This section describes how I searched 8 crystals that contain indium for a formation energy of -0.2425 eV/atom (within 0.0300 eV/atom), computing the formation energy for each candidate in turn with PBE in VASP. The mean nearest-neighbour distance of each candidate is known from earlier calculations and is listed below.

| candidate | structure | mean nearest-neighbour distance (Å) |
|---|---|---|
| In4SbAsP2 | Cm | 2.6303 |
| InCu7O4 | R-3m | 1.9140 |
| Ga2InP3 | R3 | 2.4133 |
| ScIn3Fe2S8 | R-3m | 2.4156 |
| AlGaIn4As3P3 | Cm | 2.5052 |
| InAgSn2 | C2/m | 3.0553 |
| Sc2InBN4 | P2/m | 1.7681 |
| MgIn3 | P4/mmm | 3.2288 |

Among crystals that contain indium, a larger mean nearest-neighbour distance has mostly gone with a higher formation energy in earlier results, and I chose candidates accordingly. The formation energy of Ga2InP3, the first candidate, is -0.3279 eV/atom. Since the result falls short of the target, the next candidate has a larger mean nearest-neighbour distance. I took AlGaIn4As3P3 (2.5052 Å) and obtained -0.2850 eV/atom. Drawing a straight line through the two most recent results gives a mean nearest-neighbour distance of roughly 2.5962 Å. I therefore calculated In4SbAsP2 (2.6303 Å), the nearest candidate left, and obtained -0.1714 eV/atom. The closest value I obtained was -0.2850 eV/atom, for AlGaIn4As3P3. Taken together with the rule used to guide the search, the results so far place the mean nearest-neighbour distance of the wanted crystal between 2.5052 Å and 2.6303 Å. Because none of the remaining untried candidates lies in that window, the search ends here without a match.